This section identifies which of 14 crystals of three elements reaches a density of 3.88 g/cm³ to within 0.50 g/cm³. Each candidate is calculated in turn with LDA in VASP.

The candidates and their known mean atomic mass are as follows.

```
candidate,structure,mean atomic mass (u)
HgZnTe2,P3m1,130.29
ZnHg2Te3,Imm2,141.56
Mg3ZnO4,P-43m,25.29
TaWN,R3m,126.27
Mg3ZnSe4,P4/mmm,56.77
ZnCd3Te4,P-43m,114.13
MgPt2W,P4/mmm,149.58
SrCuO2,P4/mmm,45.79
CoGeTe2,C2/m,96.69
Al6Sb5As,P3m1,70.47
Y3InN4,R-3m,54.70
CuPd5Sn6,P-3m1,108.99
CsCeO2,P4/mmm,76.26
SiSnPb2,P3m1,140.30
```

For crystals of three elements, earlier results indicate that the density is mostly higher where the mean atomic mass is higher. This trend guides the search. CuPd5Sn6 is calculated first and gives a density of 9.51 g/cm³. This is above the target, so a crystal with a lower mean atomic mass is next: Mg3ZnSe4, with 56.77 u. It gives 4.91 g/cm³. The linear estimate from the last two results places the target near a mean atomic mass of 45.08 u. The closest remaining candidate is SrCuO2, at 45.79 u, which yields 6.06 g/cm³. Contrary to the rule of thumb, SrCuO2 moved the result away from the target. The mean atomic mass thus does not determine the outcome alone, and the search goes on. To lower the result, we select Mg3ZnO4, with a lower mean atomic mass of 25.29 u. Its value is 3.65 g/cm³. With a result matching 3.88 g/cm³, this crystal is the one sought, identified after four runs.